There are 8 films with (110) faces to choose from. We look for one with a surface energy of 0.50 J/m², within 0.01 J/m². The surface energy is calculated with CHGNet 0.3.0+D3(BJ) in the chgnet package, one candidate at a time. We start from known values. The table shows the mean nearest-neighbour distance of each candidate, taken from earlier calculations.

| candidate | crystal structure | film | mean nearest-neighbour distance (Å) |
|---|---|---|---|
| MgSiAs2(110) | I-42d | 12.6 Å | 2.3890 |
| TaBiO4(110) | I4_1/amd | 5.3 Å | 1.9279 |
| LiAgTe(110) | half-Heusler | 9.2 Å | 2.7647 |
| ZnSe(110) | zinc blende | 8.0 Å | 2.4195 |
| AlSb(110) | zinc blende | 6.6 Å | 2.6245 |
| Sc2Si2O7(110) | C2/m | 15.1 Å | 1.7139 |
| GaP(110) | zinc blende | 3.8 Å | 2.3300 |
| BeSe(110) | zinc blende | 9.0 Å | 2.1494 |

Earlier data on films with (110) faces help here. In these, the surface energy is mostly lower where the mean nearest-neighbour distance is larger. This tells us which candidate to try.

We start with TaBiO4(110). The result is 0.72 J/m².

Too high. We move to a larger mean nearest-neighbour distance and choose ZnSe(110) (2.4195 Å). The result is 0.50 J/m².

This crystal meets the tolerance. The search ends after two runs.